For Cd4TeSe2S (Pmm2), the strain along [010] under uniaxial stress giving a mean nearest-neighbour distance of 2.6709 Å within 0.0004 Å is sought by calculation (optB88-vdW, SIESTA). The calculations can be done at -2, -1, 0, +1 and +2 % and at no other settings.

Starting at +2 %, the result is 2.6747 Å. Value too high at this point. Because stretching a crystal usually moves its atoms apart, the correction points toward +1 %. Run at +1 %: 2.6732 Å. The last two runs, joined by a straight line, put the target near −0.5 %. At −1 %, the nearest setting, the result is 2.6689 Å. A linear estimate gives about −0.1 %. Run at 0 %, nearest possible: 2.6711 Å. The target was 2.6709 Å, and this result is within tolerance. Done.